Searching crystals that contain oxygen for a target mean nearest-neighbour distance

The target is a mean nearest-neighbour distance of 1.9052 Å, with a tolerance of 0.0300 Å. We compute candidates from 14 crystals that contain oxygen one after the other, using PBEsol in Quantum ESPRESSO 7.5. The following table gives the known mean atomic mass of each candidate:

| candidate | mean atomic mass (u) |
|---|---|
| SnO2 (P6_422) | 50.24 |
| Sr2HfSnO6 (Fm-3m) | 56.84 |
| ZrHfSi2O8 (P-4m2) | 37.82 |
| Ti4Zn3SnO12 (Im-3) | 34.92 |
| SrCaO2 (P4/nmm) | 39.92 |
| YTaO4 (I4_1/amd) | 55.64 |
| LaCdPO (R-3m) | 74.57 |
| Li2SeO4 (Cmcm) | 22.41 |
| La4Hf3TiO14 (R-3m) | 61.95 |
| Ta2VMoO6 (R3) | 60.48 |
| LiO (Pnma) | 11.47 |
| BNO2 (Pmm2) | 14.20 |
| Ta2PdO6 (Cmmm) | 62.70 |
| ScAlO3 (cubic perovskite) | 23.99 |

Earlier results indicate that, among crystals that contain oxygen, the mean nearest-neighbour distance is mostly larger when the mean atomic mass is higher. We let this guide the search.

We start with La4Hf3TiO14. The calculation gives 2.1055 Å. This is too high, so we take a crystal with a lower mean atomic mass next: SnO2, whose mean atomic mass is 50.24 u. It gives 1.9337 Å. This crystal matches the target of 1.9052 Å, and the search stops after two runs.